How the biaxial strain in the (0001) plane changes the mean nearest-neighbour distance of WS2 (P6_3/mmc)

Which biaxial strain in the (0001) plane gives WS2 (P6_3/mmc) a mean nearest-neighbour distance of 2.383 Å? We accept any result within 0.001 Å. To find out, we run PET-OMAD-S+D3(BJ) calculations in UPET. Keep in mind that only a few settings are available. They are -0.8, 0, +0.8 and +1.6 %.

The first run is at 0 %. It gives 2.389 Å. The current value is too high. Here the physics helps, since stretching a crystal usually moves its atoms apart. The next setting is therefore −0.8 %. It gives 2.383 Å. This result is within the tolerance. No more runs are needed.